At which pressure does the lattice parameter c of Mg5ZnO6 (Cmmm) come to 4.2077 Å, within 0.0030 Å? This is determined here by calculations with PET-OMat-S, carried out in UPET. Runs can be performed at 0, 2.5, 5 and 7.5 GPa, and at no settings in between.

The first run, at 5 GPa, gives 4.2274 Å. At this point the result is too high. It is known that pressure usually shortens the lattice parameters. This points the search toward 7.5 GPa, where the value is 4.2080 Å. This is within the tolerance of the target, so the search ends here.